Which of the crystals of three elements has the wanted volume per atom

Here we look for a crystal among 16 crystals of three elements with a volume per atom of 9.10 Å³, within 0.90 Å³, calculating the volume per atom with PET-OMAD-S in UPET candidate by candidate.

To guide the choice, the mean atomic mass is known for all candidates:

| candidate | mean atomic mass (u) |
|---|---|
| ZrV2N3 (P-3m1) | 39.19 |
| In3B2N5 (R3m) | 43.61 |
| Hf3Ti3C4 (P3m1) | 72.71 |
| GaAlSb2 (R-3m) | 85.06 |
| Mg2PtPb (P6_3/mmc) | 112.72 |
| K5AuP2 (P6_3/mmc) | 56.80 |
| CaSc2Sn2 (P4mm) | 73.48 |
| HfTiC2 (R-3m) | 62.59 |
| Y4SbP3 (Pm-3m) | 71.29 |
| NaZn4As3 (P4/mmm) | 63.66 |
| CdPbTe2 (P3m1) | 143.70 |
| Mg4CdAg5 (P4/mmm) | 74.90 |
| TiTaGe2 (Pmm2) | 93.52 |
| LuInN2 (P3m1) | 79.45 |
| YScN2 (P3m1) | 40.47 |
| Ga3SbP2 (I-4m2) | 65.48 |

Earlier results for crystals of three elements show that those with a higher mean atomic mass mostly have a larger volume per atom, which helps guide the choice.

1. First up is NaZn4As3, with a result of 19.89 Å³.
2. That is above the target. Next comes ZrV2N3, with a lower mean atomic mass of 39.19 u, and it gives 9.54 Å³.

The result falls within the tolerance, so this crystal is the answer and no more candidates need checking.